The aim is to find the share of Mg replaced by Li at which the lattice parameter a of MgAg (CsCl type) equals 4.716 Å to within 0.010 Å. I use PBE calculations carried out with VASP. The settings available to me were 0, 33.3, 66.7 and 100 %, and I have no results in between.

My first run, at 33.3 %, gives 4.641 Å. This is too low, and a single run does not show which direction to take, so I run a second calculation at 66.7 %. It gives 4.578 Å. As the last step moved away from the target, the next run is at 0 %, on the other side. The result is 4.710 Å. This is close enough to 4.716 Å to meet the tolerance, and I stopped there.

The runs are summarized below in the order in which they were made.

```
share replaced (%)  a (Å)
33.3                4.641
66.7                4.578
0                   4.710
```